To find which of 12 crystals that contain aluminium has a mean nearest-neighbour distance of 2.4238 Å within 0.0400 Å, I calculated the candidates one by one with PET-OMAD-S in UPET. For all candidates, the mean atomic mass is known beforehand. The values are listed below.

\begin{tabular}{lr}
\hline
candidate & mean atomic mass (u) \\
\hline
LaAl2BiO6 (P4\_2/mcm) & 49.78 \\
AlGaAsN (P-6m2) & 46.41 \\
AlB5As3N3 (Cm) & 28.98 \\
Al3InN4 (Pmmm) & 31.47 \\
AlInBi2 (R-3m) & 139.94 \\
AlTl (Cmmm) & 115.68 \\
Al3NiRhRu (P4mm) & 57.27 \\
Al2Ni (P-3m1) & 37.55 \\
Al3Ga2 (Immm) & 44.08 \\
AlIn2P3 (Cc) & 58.26 \\
Sc3AlIn2N6 (C2/m) & 39.63 \\
GaAl3N4 (P6\_3mc) & 25.84 \\
\hline
\end{tabular}

I picked the next candidate using a trend seen in earlier results for crystals that contain aluminium, where those with a higher mean atomic mass mostly also have a larger mean nearest-neighbour distance.

The first candidate is AlB5As3N3, whose mean nearest-neighbour distance comes out as 1.7213 Å.

The value is below the target. Moving to a higher mean atomic mass, I calculated AlIn2P3, whose mean atomic mass is 58.26 u, and found 2.4249 Å.

The search therefore ends here, with this crystal as the one sought.